We want to find the biaxial strain in the (001) plane at which MgTe (rock salt) has a minimum direct gap of 2.131 eV, within 0.009 eV. The runs are done with WC, using Quantum ESPRESSO 7.5. It is worth stating the constraint explicitly: the only settings available for runs are 0, +0.5, +1 and +1.5 %.

The first run, at 0 %, gives 2.258 eV.

With the first run at one end of the range and its value too high, there is only one direction left to search. +1 % comes next and yields 2.135 eV.

That meets the tolerance, and we can stop after two runs.